## Finding a crystal with the right electron affinity among films with (001) faces that contain antimony

We want to find, among 8 films with (001) faces that contain antimony, a crystal with an electron affinity of 4.034 eV, allowing 0.040 eV either way. The electron affinity is calculated for one candidate after another with PBE in VASP 6.6.1.

Before we start, it helps to look at the band gap of each candidate, which is known from earlier calculations.

```
candidate      crystal structure    film  band gap (eV)
CoSbS(001)                 P2_13  11.7 Å            0.2
GaSb(001)                   Pa-3   7.5 Å            0.4
KSbS2(001)                  C2/c  14.8 Å            1.4
ZnSb(001)                   Pbca  12.3 Å            0.3
NaSb(001)                 P2_1/c  11.2 Å            0.8
CdSb(001)                   Pbca  13.1 Å            0.4
SrLiSbS3(001)             P2_1/c  12.1 Å            1.8
CdSb4(001)                P2_1/c   4.5 Å            0.5
```

When we look at earlier results for films with (001) faces that contain antimony, a larger band gap tends to go with a smaller electron affinity. That gives us a sensible way to choose.

We start with ZnSb(001). The calculation gives 4.208 eV.

Too high. The next candidate should have a larger band gap, so we take CdSb4(001), at 0.5 eV, and get 3.738 eV.

Since the value falls short, we look for a smaller band gap. GaSb(001) has 0.4 eV, and its result is 4.025 eV.

This lies within the tolerance, so the search ends with this crystal.